Search for a given minimum direct gap among crystals of space group Pm that contain oxygen

Among 11 crystals of space group Pm that contain oxygen, one is sought whose minimum direct gap equals 2.273 eV, to within 0.090 eV. Candidates are calculated one after another with PBE, using VASP 6.6.1.

Earlier calculations provide the formation energy of each candidate, as listed in the following table.

```
candidate     formation energy (eV/atom)
TaSbO5                             -2.03
In2SiGeO7                          -1.85
SrZrSnPbO6                         -2.34
HfSn3O8                            -1.93
SiGeSn2O8                          -1.78
La2YAlO6                           -3.30
Y2SiGeO7                           -2.92
Ca2ZnCdO4                          -2.01
Li2H2SO                            -1.07
Mg2AlGaIn2O8                       -2.21
KAgH2O2                            -0.89
```

The choice of candidates rests on earlier findings for crystals of space group Pm that contain oxygen, according to which their formation energies and minimum direct gaps mostly vary in opposite directions.

For SiGeSn2O8, the first candidate, the minimum direct gap is found to be 1.184 eV. Because this value is below the target, the next calculation concerns SrZrSnPbO6, whose formation energy is lower, at -2.34 eV/atom. It returns 2.728 eV. Joining the last two results by a straight line indicates a formation energy of roughly -2.17 eV/atom for the target. The nearest remaining candidate is Mg2AlGaIn2O8 (-2.21 eV/atom), which gives 2.291 eV. Accordingly, this is the crystal sought, and no further candidates need to be examined.